There are 10 crystals of space group P6_3/mmc. We need one with a density of 8.619 g/cm³ within 0.600 g/cm³. Each candidate is run separately with revPBE in VASP 6.6.1. The search starts from the known mean atomic mass of each crystal, listed here.

```
candidate  mean atomic mass (u)
Bi                       208.98
Re2C                     128.14
La                       138.91
Pd                       106.42
Sc                        44.96
SrMg2                     45.41
Rh                       102.91
W                        183.84
Pt                       195.08
Cu                        63.55
```

For crystals of space group P6_3/mmc, earlier results show a trend: those with a higher mean atomic mass mostly have a higher density. The search uses this.

1. First candidate: SrMg2. Its density is 2.171 g/cm³.
2. Too low. Next is a crystal with a higher mean atomic mass: Rh, at 102.91 u. It gives 11.968 g/cm³.
3. The result is above target. We move to a lower mean atomic mass and pick Cu (63.55 u). Result: 8.551 g/cm³.

Result accepted: Cu, with 8.551 g/cm³. Total: three runs.